We want to find the strain along [0001] under uniaxial stress that brings the density of LaLuO3 (P3m1) to 8.256 g/cm³, give or take 0.007 g/cm³, using PBE+D3(BJ) in SIESTA. Runs can be done at -1.6, -0.8, 0, +0.8 and +1.6 %, but not at any setting in between or beyond.

Our starting point is 0 %, which gives 8.218 g/cm³.

The value we have is too low, and we know that stretching a crystal usually lowers its density. That points us to −0.8 %. This run gives 8.253 g/cm³. This lies within the tolerance, and we stop here after two runs.